## Matching a required band gap within crystals of space group P2_1

For 10 crystals of space group P2_1, the band gap is computed one by one with rSCAN using VASP, until a value of 2.997 eV within 0.200 eV is found. The geometries used here had been relaxed with PBEsol. The following table gives the mean atomic mass, already known, for every candidate.

| candidate | mean atomic mass (u) |
|---|---|
| CaLiSnHO4 | 28.84 |
| CaLiSiHO4 | 17.51 |
| TiSiO4 | 23.32 |
| Cr2AlAs | 51.47 |
| HfWO4 | 71.05 |
| Co2SiGe | 54.65 |
| Ru2SiGe | 75.71 |
| YNbO4 | 40.97 |
| CaLiGeHO4 | 23.08 |
| CrFeSi2 | 41.00 |

The choice is guided by earlier results for crystals of space group P2_1, in which the band gap is mostly smaller where the mean atomic mass is higher.

The search is begun with Ru2SiGe, for which 0.207 eV is obtained. Since the result is too low, a lower mean atomic mass is required. The candidate Cr2AlAs (51.47 u) gives 0.000 eV. Contrary to the rule of thumb, the result for Cr2AlAs moved away from the target. The mean atomic mass is therefore not a sufficient guide, and the search is continued. As the value lies below the target, TiSiO4 is selected, having a lower mean atomic mass of 23.32 u. It gives 4.540 eV. A straight line through the last two results puts the target at a mean atomic mass of about 32.89 u. Of the candidates left, CaLiSnHO4 comes nearest, at 28.84 u. It gives 3.207 eV. The value exceeds the target. Next, YNbO4 is chosen for its higher mean atomic mass (40.97 u), and 2.964 eV is obtained. The search is ended here, since this crystal is the one sought. It was found after five runs.